**Searching sheets that contain oxygen for a target energy above the bulk**

To find which of 12 sheets that contain oxygen reaches an energy above the bulk of 0.42 J/m² within 0.01 J/m², calculations with vdW-DF-C09 in SIESTA are made candidate by candidate. The table below summarises the layer spacing of the candidates, known from earlier calculations.

| candidate | form | layer spacing (Å) |
|---|---|---|
| PtO2 | 3 layers | 3.92 |
| MgSn3O4 | 2 layers | 4.57 |
| VBrClO | 2 layers | 6.00 |
| SnO | 3 layers | 4.77 |
| MgPb3O4 | 2 layers | 4.57 |
| PbO | 4 layers | 4.85 |
| ZnMoO4 | 2 layers | 6.05 |
| MoSnO5 | 2 layers | 6.84 |
| CrClO | 2 layers | 7.59 |
| MoO3 | 2 layers | 6.92 |
| YIO | 2 layers | 9.01 |
| Na2SnH6O6 | 2 layers | 4.36 |

Earlier results for sheets that contain oxygen show that those with a larger layer spacing mostly have a lower energy above the bulk, which guides the choice among these candidates.

The search starts with PbO, which gives 0.45 J/m².

Too high a result calls for a larger layer spacing, and VBrClO, with 6.00 Å, gives 0.41 J/m².

The crystal thus meets the target within the tolerance, and the search ended.